Finding the strain along [11-20] under uniaxial stress at which LiSbS2 (R-3m) reaches a target volume per atom

At what strain along [11-20] under uniaxial stress does LiSbS2 (R-3m) reach a volume per atom of 19.70 Å³, within 0.01 Å³? Calculations with PBEsol+D3 in SIESTA can answer that, as follows. Only the following settings can be run: -1, 0, +1 and +2 %.

Starting at 0 %, the calculation gives 19.60 Å³.

Here it helps to recall that stretching a crystal usually gives it more volume. The value is currently too low, so the next run uses +2 % and gives 19.78 Å³.

The linear estimate from the last two runs is about +1.1 %. The nearest setting I can use is +1 %, and it gives 19.70 Å³.

This result is close enough to 19.70 Å³, and the search ends after three runs.